### Target mean nearest-neighbour distance for Si (diamond) and the biaxial strain in the (001) plane that yields it

Question: at which biaxial strain in the (001) plane does the mean nearest-neighbour distance of Si (diamond) reach 2.4152 Å, within 0.0020 Å? Calculations with revPBE in SIESTA answer it. Runs are available only at 0, +1, +2 and +3 %.

Starting at 0 % gives 2.3852 Å. Current value: too low. It is known that stretching a crystal usually moves its atoms apart. That points to +1 %, which gives 2.3954 Å. A straight line through the last two runs reaches the target at about +2.9 %. The nearest setting available is +3 %. It gives 2.4164 Å. That is close enough to 2.4152 Å. Search done after three runs.